### Finding the pressure for a target lattice parameter c in Co7Pd6Pt (P4/mmm)

We look for the pressure at which Co7Pd6Pt (P4/mmm) has a lattice parameter c of 25.479 Å. A deviation of up to 0.030 Å is accepted. The calculations use PBEsol in VASP 6.6.1. We can run calculations at the following settings only: 0, 4, 8, 12 and 16 GPa.

At 12 GPa, the first run gives 25.215 Å. The current value is too low. From physics, pressure usually shortens the lattice parameters. The search therefore moves to 4 GPa. This run gives 25.500 Å. This value is close enough to 25.479 Å. The search ends after two runs.